Using PET-OMAD-S in UPET, we will search for the pressure at which the lattice parameter c of BaSi2 (P-3m1) comes to 5.12 Å, allowing a deviation of 0.01 Å. In this tutorial, the only settings we can run are 0, 1, 2 and 4 GPa.

At 1 GPa, the first run comes out at 5.17 Å. So far the value is too high. Since pressure usually shortens the lattice parameters, the next setting should lie on the side this points to, so we try 2 GPa. It gives 5.12 Å. This result is close enough to the target of 5.12 Å, and the search stops here after two runs.